At which biaxial strain in the (100) plane does the density of Cd5TeSe2S2 (I-4m2) come to 5.263 g/cm³, within 0.006 g/cm³? This question is answered here with PET-MAD-S 1.6 calculations in UPET 0.3.1. Only the settings -0.75, 0, +0.75 and +1.5 % were available for the runs.

I started with a run at 0 %, which gives 5.302 g/cm³. Physics gives a clear hint here: stretching a crystal usually lowers its density. With the value too high, the next setting to try was +0.75 %, and it produced 5.261 g/cm³. As this falls within the allowed deviation from 5.263 g/cm³, the search stopped here, having taken two runs in total. By interpolating between the runs, exactly 5.263 g/cm³ would correspond to a setting of about +0.713 %.